The search varies the strain along [0001] under uniaxial stress until the density of AlGaIn2O6 (P-6m2) matches 6.043 g/cm³ within 0.005 g/cm³, using PBE in Quantum ESPRESSO. Runs are possible at 0, +1, +2 and +3 % only.

A first run at +1 % returns 6.029 g/cm³. The current value is too low. It is known that stretching a crystal usually lowers its density. This points the search to 0 %, and the run there gives 6.054 g/cm³. Between the neighbouring settings 0 % and +1 % the result passes 6.043 g/cm³, yet neither setting reaches the tolerance. The search reports 0 % as the closest, with 6.054 g/cm³, and estimates from a straight line that the target lies at about +0.4 %.